### Which of the crystals of space group R-3m has the wanted Young's modulus?

To find which of 8 crystals of space group R-3m has a Young's modulus of 70.4 GPa within 10.0 GPa, we run PET-MAD-S 1.6 calculations in UPET, one candidate at a time. The mean nearest-neighbour distance of every candidate is already known from earlier calculations. The table below collects these values.

| candidate | mean nearest-neighbour distance (Å) |
|---|---|
| ScGaSb2 | 2.90 |
| Li4AgI5 | 3.00 |
| K4PdPt | 3.27 |
| HfV3N4 | 2.10 |
| SrCdF4 | 2.35 |
| AlGaRh2 | 2.57 |
| Hf2Ti3C5 | 2.22 |
| Y2CF | 2.50 |

The choice is guided by earlier results for crystals of space group R-3m: those whose mean nearest-neighbour distance is larger mostly have a Young's modulus that is lower.

Starting with AlGaRh2, the calculation gives 226.1 GPa. With the result above the target, we try Li4AgI5, whose mean nearest-neighbour distance of 3.00 Å is larger. Its result is 36.4 GPa. A straight line through the last two results puts the target at a mean nearest-neighbour distance of about 2.92 Å. Of the remaining candidates, ScGaSb2 (2.90 Å) comes closest, and it gives 66.8 GPa. The result of 66.8 GPa for ScGaSb2 is close enough to 70.4 GPa, so we stop here after three runs.